Which of 11 crystals that contain germanium has a density of 10.3 g/cm³, within 0.3 g/cm³? The density is calculated for one candidate at a time with MACE-MPA-0+D3(BJ) in MACE 0.3.16.

The table below gives the known mean atomic mass of every candidate.

```
candidate	mean atomic mass (u)
Si3GeO8 (Cmmm)	23.74
Ge3SnO7 (C2)	40.78
RuGe (P2_13)	86.85
Si2GeSnO8 (Pmmm)	31.29
Mg4SiGe (P4/mmm)	32.99
Ge2SnS5O (P1)	48.92
Ge3As2P (C2/m)	66.45
CaGeO3 (R-3)	32.14
Li4Cd2SiGeO8 (C2)	30.08
ZrGeO4 (Cmmm)	37.98
ZrMnIrGe (F-43m)	102.75
```

Earlier results for crystals that contain germanium show that a higher mean atomic mass mostly goes with a higher density. This guides the choice of candidates.

The search starts with Ge2SnS5O. The result is 3.6 g/cm³. The value falls short. Moving to a higher mean atomic mass, the next candidate is ZrMnIrGe (102.75 u). It gives 11.1 g/cm³. Above the target. The search turns to RuGe, whose mean atomic mass is 86.85 u, a lower value. Its result is 10.2 g/cm³. That is close enough to 10.3 g/cm³. This crystal is the one looked for.